We want to find, among 11 crystals that contain nickel, one with a volume per atom of 7.3 Å³ give or take 0.4 Å³. Each candidate is calculated in turn using VASP with LDA. The following table gives the mean atomic mass of each candidate, known before the search starts.

| candidate | structure | mean atomic mass (u) |
|---|---|---|
| NiTe2 | CdI2 type | 104.63 |
| Ni2H | CdI2 type | 39.46 |
| AlNi | Cmmm | 42.84 |
| TlNiF3 | cubic perovskite | 64.01 |
| Ni3Ge | Cu3Au type | 62.18 |
| NiHg4 | Im-3m | 172.21 |
| MgNi3C | Pm-3m | 42.48 |
| MnNi3 | Cu3Au type | 57.75 |
| TiNi | P4/mmm | 53.28 |
| ZrNi | Cmcm | 74.96 |
| ZnNi | CsCl type | 62.04 |

Among crystals that contain nickel, a higher mean atomic mass has mostly gone with a larger volume per atom in earlier results, and the search uses this to choose candidates. Our first calculation is for ZrNi, with a result of 15.7 Å³. The result is above the target. Next is Ni2H, whose mean atomic mass is lower at 39.46 u, and it comes out at 7.4 Å³. This crystal meets the target within the tolerance. The search took two runs in total.